Our task is to find the isotropic strain for which the minimum direct gap of KTaO3 (cubic perovskite) comes to 2.68 eV, allowing a deviation of 0.01 eV. The calculations are done with PBE in the unnamed plane-wave code. Runs were not possible at arbitrary settings. We could use 0, +0.6, +1.2, +1.8, +2.4 and +3 % and no others.

We begin at 0 % and obtain 2.78 eV. We started at the edge of the range of settings. That result was too high, which left only the settings on one side as candidates. Of these, +0.6 % came next, with a result of 2.75 eV.

A straight line through the last two runs reaches the target at about +2.00 %. The nearest available setting is +1.8 %, which gives 2.67 eV. The value is within the tolerance, which completes the search after three runs.